Calculations with PBEsol (GPAW) were run on one candidate after the other to find which of 13 crystals of space group P2/m has a Fermi velocity of 7.671 ×10⁵ m/s, with a tolerance of 0.200 ×10⁵ m/s.

From earlier calculations, the mean nearest-neighbour distance is already known for every candidate. These values are collected below.

| candidate | mean nearest-neighbour distance (Å) |
|---|---|
| GeBiTe2 | 3.0901 |
| Al2CoNi | 2.4793 |
| ZrTiC2 | 2.1811 |
| NbW2Mo | 2.7349 |
| FeCoNiPd | 2.5349 |
| FeNiPt2 | 2.6237 |
| CoNi2Cu | 2.4460 |
| TaNbW2 | 2.7685 |
| TaNbMo2 | 2.7403 |
| ZrTiSi2 | 2.6197 |
| ZrTiGe2 | 2.6520 |
| FeNiPd2 | 2.6081 |
| HfCrMo2 | 2.6500 |

In earlier results for crystals of space group P2/m, a larger mean nearest-neighbour distance usually came with a higher Fermi velocity. Candidates were selected with this in mind.

For Al2CoNi, the first candidate, the result is 3.354 ×10⁵ m/s. Below target. Next is GeBiTe2, chosen for its larger mean nearest-neighbour distance (3.0901 Å), with the result 7.825 ×10⁵ m/s. Hence this crystal is the one being looked for, and no further candidates need to be examined.